This section determines the strain along [001] under uniaxial stress at which the volume per atom of TiTaWSi6 (P2) reaches 13.610 Å³, within 0.030 Å³. The question is answered by calculations with r2SCAN in VASP 6.6.1. Calculations can be performed only at the following settings: -3, -1.5, 0, +1.5 and +3 %.

The starting point is -1.5 %, which gives 13.748 Å³.

The result so far is too high. The relation that stretching a crystal usually gives it more volume determines the side on which the search continues, and the calculation at -3 % yields 13.605 Å³.

The value falls within the accepted tolerance, which brings the search to an end after two runs.